The question considered here is at which biaxial strain in the (10-10) plane the density of states near the Fermi level of Ga2TeS (R-3m) reaches 0.426 states/eV per atom, to within 0.002 states/eV per atom. It is answered by calculations with r2SCAN in VASP. Calculations can be performed only at the following settings: -1, -0.5, 0, +0.5 and +1 %.

Starting at -0.5 %, one obtains 0.418 states/eV per atom. The value falls short of the target. One run alone does not indicate the direction of change, so a further run follows at -1 %, giving 0.351 states/eV per atom. The last step went in the wrong direction, so the next run is made on the other side, at +0.5 %. It gives 0.427 states/eV per atom. It agrees with the target of 0.426 states/eV per atom within the tolerance, which concludes the search.